So for Ge2N2O (Cmc2_1), we're looking for the strain along [010] under uniaxial stress where the minimum direct gap comes out at 2.72 eV, within 0.01 eV. The runs are BEEF-vdW, done in VASP. We can't pick any setting we like. We can run at -2, -1, 0, +1 and +2 %, and only there.

Let's begin at 0 %. We get 2.76 eV.

We're above the target. Which way to move? One run can't say. So we try +1 %, and get 2.72 eV.

Close enough to 2.72 eV. We can stop.